Using MACE-MPA-0 in MACE 0.3.16, the biaxial strain in the (001) plane was adjusted from run to run to bring the in-plane stress of Ga3AlAs4 (Cm) to -1.20 GPa, within 0.10 GPa. The available settings are limited to -1, -0.5, +0.5 and +1 %.

Run 1 is at -0.5 % and gives -0.56 GPa. The current value is too high, and more stretching needs more tensile stress. The search therefore continued with -1 %, which produced -1.15 GPa. As this is close enough to the target of -1.20 GPa, no further runs were needed.